At which pressure does B2PN (P-6m2) reach a lattice parameter a of 2.886 Å, within 0.001 Å? We determine this by PBE+D3(BJ) calculations with ABINIT. The runs can only be carried out at the following settings: 0, 1.5, 3, 4.5 and 6 GPa.

Run 1 is made at 0 GPa. Result: 2.909 Å. Known from physics: pressure usually shortens the lattice parameters. With the current value too high, the search moves to 1.5 GPa and obtains 2.903 Å. From a linear estimate through the two most recent runs, the target should lie at about 5.8 GPa. The next run is at 6 GPa, the nearest available setting, and gives 2.886 Å. That is close enough to the target, and no further run is needed.